### Selecting among crystals of four elements by elastic constant C44

Goal: an elastic constant C44 of 108.68 GPa, within 6.00 GPa, among 11 crystals of four elements. Candidates are run singly with PET-MAD-S 1.6 in UPET.

The candidates and their mean nearest-neighbour distances, from earlier calculations:

<table>
<tr><th>candidate</th><th>structure</th><th>mean nearest-neighbour distance (Å)</th></tr>
<tr><td>In5SbAs2P2</td><td>I-4m2</td><td>2.62</td></tr>
<tr><td>AlB2PN2</td><td>I-4m2</td><td>1.78</td></tr>
<tr><td>Ga4InSb4As</td><td>R3m</td><td>2.62</td></tr>
<tr><td>CsTiTlCl6</td><td>P3m1</td><td>2.58</td></tr>
<tr><td>CsSnBrCl2</td><td>P4/mmm</td><td>3.04</td></tr>
<tr><td>MgHgTeSe</td><td>R3m</td><td>2.70</td></tr>
<tr><td>Nb4AlSiN2</td><td>P-6m2</td><td>2.34</td></tr>
<tr><td>SrHfBiSb</td><td>R3m</td><td>3.05</td></tr>
<tr><td>LaAlGaSb3</td><td>P3m1</td><td>2.75</td></tr>
<tr><td>ZrTiPd2Sn2</td><td>P-4m2</td><td>2.71</td></tr>
<tr><td>Ba2TiMoO6</td><td>P4/mmm</td><td>2.16</td></tr>
</table>

Earlier results for crystals of four elements mostly pair a larger mean nearest-neighbour distance with a lower elastic constant C44. The next candidate is chosen on that basis.

Candidate one, CsTiTlCl6, yields 3.55 GPa. To raise the value, AlB2PN2 (mean nearest-neighbour distance 1.78 Å, so smaller) is tried: 189.76 GPa. From a straight line through the last two points, the target lies at a mean nearest-neighbour distance of roughly 2.13 Å. Ba2TiMoO6, with 2.16 Å, comes closest and gives 104.80 GPa. The result lies within the tolerance, so the search stops at this crystal.